Using rev-vdW-DF2 in VASP 6.6.1, we determined the biaxial strain in the (100) plane required for the volume per atom of Sn4TeSeS2 (Pm) to equal 27.65 Å³ within 0.02 Å³. Runs are available at -1, -0.5, 0, +0.5 and +1 % and at no other settings.

At +1 %, the initial run gave a value of 27.98 Å³.

It is known that stretching a crystal usually gives it more volume. With the current value too high, the search moved to 0 %, where the result was 27.76 Å³.

A linear estimate based on the last two runs places the target near −0.50 %. We therefore calculated at −0.5 %, the closest available setting, and obtained 27.65 Å³.

The result is within the tolerance, and no further runs were needed. In total the search took three runs.